For WMo3O12 (Pm), we search for the biaxial strain in the (001) plane that yields a minimum direct gap of 2.46 eV, allowing a deviation of 0.02 eV. Each trial is a calculation with rev-vdW-DF2 in VASP 6.6.1. The settings available for the runs are limited to -0.75, 0, +0.75 and +1.5 %.

We begin at +0.75 %, where the calculation yields 2.36 eV.

The result is too low, but a single run leaves the direction open. A second calculation at 0 % gives 2.24 eV.

From the last two points, a straight line hits the target at about +1.38 %. Running at +1.5 %, as close as the settings allow, yields 2.45 eV.

This meets the target of 2.46 eV within the tolerance, and so the search is finished.